### Picking from crystals of space group P3m1 by maximum zone-centre phonon frequency without LO shift

8 crystals of space group P3m1. Looking for a maximum zone-centre phonon frequency without LO shift of 190.2 cm⁻¹ (within 10.0 cm⁻¹). One calculation per candidate, r2SCAN in the unnamed plane-wave code. Volume per atom of the candidates, from earlier calculations:

| candidate | volume per atom (Å³) |
|---|---|
| TaVSi | 15.8 |
| AlInSbP | 27.3 |
| Cd5HgTe4Se2 | 33.1 |
| AgIrRuMo | 15.1 |
| HfMoSi | 17.7 |
| Al6SbP5 | 21.9 |
| VWCN | 9.6 |
| ZrNbN | 14.9 |

Among crystals of space group P3m1, earlier results link a larger volume per atom to a lower maximum zone-centre phonon frequency without LO shift in most cases. The choice follows this. First calculation, HfMoSi: 428.9 cm⁻¹. Over target, so larger volume per atom next. Candidate AlInSbP, volume per atom 27.3 Å³. Result: 333.8 cm⁻¹. Too high. Next comes Cd5HgTe4Se2, whose volume per atom is larger at 33.1 Å³. Its result is 184.9 cm⁻¹. So this crystal meets the target of 190.2 cm⁻¹. Search finished after three runs.